The question was which of 13 films with (010) faces that contain tungsten has a surface energy of 2.24 J/m², within 0.03 J/m². We calculated the surface energy for one candidate at a time with EAM in LAMMPS 22 Jul 2025. Values of mean nearest-neighbour distance for all candidates were available from earlier calculations:

```
candidate     crystal structure    film  mean nearest-neighbour distance (Å)
TaW3Mo(010)                Fmm2   9.0 Å                               2.7299
Ta3WMo2(010)               Amm2   8.0 Å                               2.7380
Ta2WMo2(010)               Fmmm   6.8 Å                               2.7425
WMo2(010)                  C2/m   8.9 Å                               2.7075
Ag2W3(010)                 Fmmm   8.9 Å                               2.7521
AgW2(010)                  Fmmm  11.1 Å                               2.7342
TiW2(010)                  Cmmm   6.7 Å                               2.7270
TiW7(010)                  Cmmm   6.7 Å                               2.7321
W2Mo(010)                  Fmmm   4.5 Å                               2.6934
W5Mo(010)                  Cmmm   4.5 Å                               2.6998
WMo3(010)                  Immm   6.7 Å                               2.7116
TiW(010)                   Cmmm   6.8 Å                               2.7551
TiW4(010)                  Fmmm   4.5 Å                               2.7216
```

For films with (010) faces that contain tungsten, earlier results indicated that the surface energy is mostly lower where the mean nearest-neighbour distance is larger. The choice was guided by this.

A first calculation for Ag2W3(010) gave 1.77 J/m². The value was below the target. We moved to a smaller mean nearest-neighbour distance and took TiW4(010) (2.7216 Å), which gave 2.29 J/m². From a linear estimate through the last two results, the target lay near a mean nearest-neighbour distance of 2.7245 Å. Of the candidates left, TiW2(010) came closest with 2.7270 Å. It gave 1.84 J/m². After three runs, the search was stopped. The earlier results and the search rule pointed to a mean nearest-neighbour distance between 2.7216 Å and 2.7270 Å for a target of 2.24 J/m². No untried candidate lay in that interval, and the nearest value found was 2.29 J/m², for TiW4(010).